At which share of Ti replaced by Ge does the electronic permittivity of TiO2 (Fd-3m) reach 2.766, to within 0.040? Calculations with r2SCAN in the unnamed code answer this. Runs are possible only at 0, 25, 50, 75 and 100 %.

Starting at 100 %, the value comes out at 2.240.

75 % comes next and gives 2.385. The opening run, made at the end of the range, came out too low, which left only one direction to search.

A straight line through the two latest points meets the target at roughly 9 %. Next is 0 %, the nearest available, giving 2.985.

On a linear estimate the target lies at about 27 %. The nearest setting that can be used is 25 %. It gives 2.751.

The result is within the tolerance. The search is complete after four runs.